The goal is a change in volume per atom of 3.0 %, with a tolerance of 0.1 %. We go through 12 scandium-doped crystals that contain oxygen one at a time and calculate the change in volume per atom with PBE in VASP.

Earlier calculations give the distance to the site's neighbours of each candidate, as listed below.

```
candidate	crystal structure	defect	mean distance to neighbours (Å)
HfWO4	Cmmm	Sc-doped, cell of 24 atoms	2.14
Y4ZrHfO10	Amm2	Sc-doped, cell of 32 atoms	2.19
BaSn2PbO6	I-42m	Sc-doped, cell of 30 atoms	2.12
YAlO3	Imma	Sc-doped, cell of 40 atoms	2.19
AlAgO2	R-3m	Sc-doped, cell of 28 atoms	2.10
IrWO4	Cmmm	Sc-doped, cell of 24 atoms	2.12
ZrHfO4	P-4m2	Sc-doped, cell of 24 atoms	2.10
MgAlInO4	R3m	Sc-doped, cell of 28 atoms	2.01
Al2GaInO6	R3	Sc-doped, cell of 40 atoms	2.11
Li4TiO4	Cmcm	Sc-doped, cell of 36 atoms	1.99
TiGeO4	Cmmm	Sc-doped, cell of 24 atoms	2.08
HfO2	I4_1/amd	Sc-doped, cell of 30 atoms	2.12
```

For scandium-doped crystals that contain oxygen, earlier results indicate that the distance to the site's neighbours and the change in volume per atom mostly move in opposite directions. The search therefore picks candidates by their distance to the site's neighbours.

The search begins with Sc-doped BaSn2PbO6. Its change in volume per atom comes out at -0.1 %.

The result lies below the target. We move to a smaller distance to the site's neighbours and take Sc-doped MgAlInO4 (2.01 Å), which yields 3.0 %.

This crystal is the one the search looks for, so the search ends here.